The task is to find the share of Zn replaced by Mg at which ZnTe (zinc blende) has a mean nearest-neighbour distance of 2.74 Å, within 0.01 Å. Each trial is a PBE+D3 calculation in SIESTA. The calculations can be carried out only at the following settings: 0, 25, 50, 75 and 100 %.

The opening run is made at 50 %, and it returns 2.71 Å. This is too low, and a single run cannot tell us which way to go, so a second run is made at 75 %. It gives 2.73 Å. This is within the tolerance, so the search stops here.